Which of 10 crystals of space group I-4m2 has a Fermi velocity of 10.8 ×10⁵ m/s, within 0.2 ×10⁵ m/s? The Fermi velocity is calculated with PBE in VASP, one candidate at a time. Earlier calculations give the volume per atom for each candidate, as listed below.

\begin{tabular}{lr}
\hline
candidate & volume per atom (Å³) \\
\hline
FeCoPd2 & 13.57 \\
PdSi & 15.80 \\
CoNiCuMo & 12.10 \\
NbNiSi2 & 13.61 \\
FeCoNi2 & 11.08 \\
MnFePd2 & 14.47 \\
GaGe & 19.20 \\
AlNiCu & 14.41 \\
FeCoPt2 & 13.75 \\
NbAlAgRu & 16.03 \\
\hline
\end{tabular}

In crystals of space group I-4m2, as earlier results show, the Fermi velocity mostly rises with the volume per atom: a larger volume per atom goes with a higher Fermi velocity. This guides the search.

For a start, MnFePd2 is taken. Its Fermi velocity is 3.2 ×10⁵ m/s. The value lies below the target, so the next candidate needs a larger volume per atom. GaGe, with 19.20 Å³, gives 10.7 ×10⁵ m/s. That matches the target of 10.8 ×10⁵ m/s, so this is the crystal sought. The search stops here.